Goal for HfNbPb2O6 (P4/mmm): find the biaxial strain in the (100) plane that gives a volume per atom of 14.22 Å³, to within 0.02 Å³. Runs are done in CP2K at the PBE level. Runs can be done only at 0, +0.75, +1.5 and +2.25 %.

Run 1, at 0 %, yields 13.93 Å³. So far the value is too low. Known from physics: stretching a crystal usually gives it more volume. Next run uses +0.75 % and gives 14.07 Å³. The last two runs, joined by a straight line, put the target near +1.55 %. Next is +1.5 %, the nearest available, with 14.21 Å³. This meets the target of 14.22 Å³. Search ends.